# Which of the films with (110) faces reaches a given electron affinity

To find a crystal with an electron affinity of 1.127 eV, within 0.100 eV, candidates from a set of 11 films with (110) faces are calculated one by one. The calculations use PBE0@PBE in GPAW. Before these calculations, all structures were relaxed with a different method, r2SCAN.

Listed below is the band gap for each candidate, known from calculations carried out earlier.

| candidate | crystal structure | film | band gap (eV) |
|---|---|---|---|
| Na3BrCl2(110) | I4/mmm | 8.6 Å | 6.7 |
| Li2SiO3(110) | Cmc2_1 | 14.0 Å | 6.6 |
| H4BrN(110) | P-43m | 11.2 Å | 5.7 |
| Al2InN3(110) | Cmc2_1 | 9.8 Å | 3.5 |
| MgTe(110) | rock salt | 12.5 Å | 2.0 |
| AlAs(110) | zinc blende | 8.0 Å | 2.5 |
| BN(110) | zinc blende | 7.7 Å | 4.6 |
| ZnS(110) | zinc blende | 11.4 Å | 4.3 |
| Ga2SeS(110) | Pmn2_1 | 10.4 Å | 2.9 |
| AgGaS2(110) | I-42d | 6.0 Å | 3.8 |
| Cs3AlF6(110) | Fm-3m | 13.0 Å | 7.7 |

Among films with (110) faces, earlier results suggest that the electron affinity mostly falls as the band gap rises. The search uses this to choose the next candidate. The search begins with AgGaS2(110), which gives 3.392 eV. The last result is too high, so a crystal with a larger band gap is next: Cs3AlF6(110), whose band gap is 7.7 eV. It gives 0.916 eV. The last result is too low, so a crystal with a smaller band gap is next: Na3BrCl2(110), whose band gap is 6.7 eV. It gives 1.186 eV. The search stops here, since this crystal is the one that was looked for.